Searching crystals of space group P4/mmm for a given net spin moment per atom

Among 12 crystals of space group P4/mmm, we look for one with a net spin moment per atom within 0.070 μB of 1.056 μB. Calculations with PBE in SIESTA are run for one candidate at a time. These calculations use structures that had already been relaxed with PBEsol. From earlier calculations we know the density of states near the Fermi level of each candidate. These values are collected below.

```
candidate,DOS within 0.2 eV of the Fermi level (states/eV per atom)
TiNbPb2O6,0.2
V2FeRu,1.2
Mn5Co4Ni,0.8
La2MnSiO6,0.2
CoHgPb2O4,0.5
ZnCoPb2O4,0.5
La2AlNiO6,0.1
MgCoPb2O4,0.4
CoPt,1.1
Fe5Co2Ni2Pd,1.1
Mn6AlCuC2,0.7
La2NiSiO6,0.2
```

The choice is guided by earlier results for crystals of space group P4/mmm, in which a higher density of states near the Fermi level mostly comes with a larger net spin moment per atom.

We begin with Fe5Co2Ni2Pd. Its net spin moment per atom comes out as 1.883 μB. The result is above the target. We therefore turn to a crystal with a lower density of states near the Fermi level, namely Mn5Co4Ni (0.8 states/eV per atom), and obtain 2.067 μB. The result for Mn5Co4Ni moved away from the target, against the rule of thumb, so the density of states near the Fermi level is not all that counts. The search continues. Since the value is too high, we choose TiNbPb2O6, whose density of states near the Fermi level is lower, at 0.2 states/eV per atom. Its result is 0.016 μB. The value falls short of the target, which points to a crystal with a higher density of states near the Fermi level. Mn6AlCuC2 has 0.7 states/eV per atom, and its calculation gives 1.066 μB. The search is therefore complete after four runs, and this crystal is the answer.